## Tuning the transverse strain of Sn2Se3S (P-3m1) through the strain along [1-100] under uniaxial stress

The aim of this part of the work was to locate the strain along [1-100] under uniaxial stress for which the transverse strain of Sn2Se3S (P-3m1) equals 0.64 % within a tolerance of 0.06 %. The calculations were carried out with PBE+D3(BJ) in VASP. Since runs are possible only at -2, -1, +1 and +2 %, the answer is restricted to these values.

The first calculation, at −1 %, gives 0.31 %. It is known that a crystal that is stretched in one direction usually shrinks across it. As the current result was too low, this pointed to −2 % as the next setting, and the run there gave 0.63 %. The result is thus within the tolerance, and the search concluded after two runs in total.